Locating a wanted effective electron mass among crystals of four elements

This section seeks, among 13 crystals of four elements, a crystal whose effective electron mass equals 1.08 mₑ to within 0.04 mₑ, with each candidate calculated in turn using LDA as implemented in VASP 6.6.1. Earlier calculations have already provided the band gap for every candidate, and these values are collected below.

```
candidate     structure  band gap (eV)
BaTiV2O8          I-4m2            1.4
MgZnGe2O6            R3            3.2
LuScTa2O8         I-4m2            3.9
ZnAl2Se2S2         Cmm2            2.0
MgZn3CdS5           R3m            1.6
ScGa2InO6         P-3m1            2.3
Ge4SN4O              Cm            2.7
Zn4Si3GeAs8         P-4            0.7
Zn4Si3GeN8           P1            3.3
Ba2Si2SnO8         P4bm            3.0
LiHf2BiO6            R3            3.0
Ca2ZrPbO6        P4/mmm            2.3
Mg3Zn5Te6Se2        R3m            0.8
```

Previous results for crystals of four elements suggest a common trend: where the band gap is larger, the effective electron mass is mostly larger as well, and the search draws on this.

The first crystal calculated is Mg3Zn5Te6Se2, which gives 0.16 mₑ. The result is too low, so a candidate with a larger band gap is needed, and Zn4Si3GeN8, at 3.3 eV, gives 0.32 mₑ. The result lies below the target, so the next candidate should have a larger band gap. This is LuScTa2O8, whose band gap is 3.9 eV, and it yields 1.10 mₑ. This crystal is therefore the one that was sought, and the search ends here.